The question was which share of Ta replaced by Nb brings the lattice parameter a of Ta3CoS6 (P6_322) to 5.683 Å, give or take 0.001 Å. I answered it with PBEsol runs in VASP. Keep in mind that the settings are limited to 0, 16.7, 50, 83.3 and 100 %.

First I tried 50 %. The result was 5.676 Å. The value was too low. With one point I didn't know the direction, so I tried 100 %. That gave 5.683 Å. This lies within the tolerance of the target. The search took two runs.